I want the share of Ga replaced by Sc at which Ga3InO6 (R3) has a band gap of 4.938 eV, to within 0.090 eV. To find it, I run HSE06+D3(BJ)-ATM calculations in the unnamed plane-wave code. I did not relax the structures again, as this had been done beforehand with PBEsol. I can only carry out calculations at 0, 33.3, 66.7 and 100 % and at no other setting.

I start at 0 %, which gives 3.882 eV.
Starting from the extreme setting gave a value that is too low, so I move inward to 33.3 %. The result is 4.520 eV.
A straight line through the last two runs reaches the target at about 55 %. The nearest available setting is 66.7 %, which gives 4.922 eV.
This is within the tolerance, so the search ends here after three runs.